Which biaxial strain in the (001) plane gives ZrHfSi2O8 (I-4m2) the wanted density

The aim was to find the biaxial strain in the (001) plane at which the density of ZrHfSi2O8 (I-4m2) reached 5.702 g/cm³, within 0.009 g/cm³. Calculations with PBE in the unnamed plane-wave code were used. Runs were possible only at -0.8, 0, +0.8 and +1.6 %.

At +0.8 %, the first run gave 5.582 g/cm³.

The value so far was too low. Since stretching a crystal usually lowers its density, the next run used -0.8 %, which gave 5.705 g/cm³.

This was close enough to 5.702 g/cm³ to end the search. In total it took two runs.

The runs, interpolated, gave about -0.761 % as the setting for exactly 5.702 g/cm³.